Finding the biaxial strain in the plane normal to [001] that gives Ti (hcp) a wanted shortest interatomic distance

We look for the biaxial strain in the plane normal to [001] that brings the shortest interatomic distance of Ti (hcp) to 2.807 Å, allowing a deviation of 0.001 Å. The runs are LDA calculations carried out in the unnamed plane-wave code. Calculations are available only at -1.5, -1, 0, +1.5, +2.5 and +3 %, so the answer has to be chosen from among these settings.

At +2.5 %, the first run gives a value of 2.792 Å. The result falls short of the target, and one run cannot tell us which way to go. A second run at +1.5 % gives 2.798 Å. The linear estimate from the last two runs is about 0.00 %, so the next run is at the nearest available setting, 0 %. It gives 2.807 Å. This meets the target of 2.807 Å within the tolerance, which ends the search.